# Finding a target density among crystals that contain iron

The target is a density of 7.37 g/cm³, with a tolerance of 0.20 g/cm³. The candidates are 11 crystals that contain iron. The density comes from PBEsol calculations in GPAW 26.7.0, one crystal at a time. For all candidates, the mean atomic mass is known in advance. It is listed here.

| candidate | mean atomic mass (u) |
|---|---|
| Fe2TeSeS2 (Pm) | 64 |
| Fe3Ge (Cu3Au type) | 60 |
| MnFeB8 (P2/m) | 20 |
| CrFe2Si (Heusler) | 48 |
| MnFe3 (Cmmm) | 56 |
| Be2Fe2CoNiSi2 (P-4m2) | 38 |
| BaAl9Fe2 (P6/mmm) | 41 |
| Fe5CuSe6 (P-3m1) | 68 |
| Fe2NiCu2 (Immm) | 59 |
| Mn2Zn4FePt (Pmmm) | 78 |
| FePt (R-3m) | 125 |

For crystals that contain iron, the mean atomic mass and the density mostly rise together. Earlier results show this. The choice of the next candidate follows it. First candidate: MnFe3, with a density of 8.47 g/cm³. Above the target. The search turns to CrFe2Si, whose mean atomic mass is 48 u, a lower value. Its result is 7.47 g/cm³. This crystal is the one sought. The search ends.